## Band gap of Sr2HfTiO6 (I4/m) and the strain along [110] under uniaxial stress required for a given value

This entry determines, by calculations with PBE in Quantum ESPRESSO 7.5, the strain along [110] under uniaxial stress that brings the band gap of Sr2HfTiO6 (I4/m) to 2.718 eV within 0.004 eV. Results can be obtained at -1, 0, +1 and +2 % and at no other setting.

The first calculation, at 0 %, yields 2.707 eV.
This is too low, and a single run cannot show which way to move, so a second run is made at +2 %. It gives 2.621 eV.
Since the last step made matters worse, the setting is moved the other way, to −1 %, where the result is 2.717 eV.
That result lies within the tolerance, and the search is complete.